What biaxial strain in the (0001) plane brings the elastic constant C11 of ScInN2 (P3m1) to 230.46 GPa, within 0.80 GPa? This was settled by calculations with PBEsol, using Quantum ESPRESSO 7.5. No runs can be made at settings other than -3, -2, -1 and 0 %.

A first run was made at -2 % and gave 236.22 GPa. Too high a value was obtained, and one run does not show which way to go. A second run at 0 % gave 224.97 GPa. A straight line through the last two runs reaches the target at about -1.0 %. The nearest available setting, -1 %, was run next and gave 230.66 GPa. With this result the target of 230.46 GPa is reached within the tolerance, and the search was ended after three runs.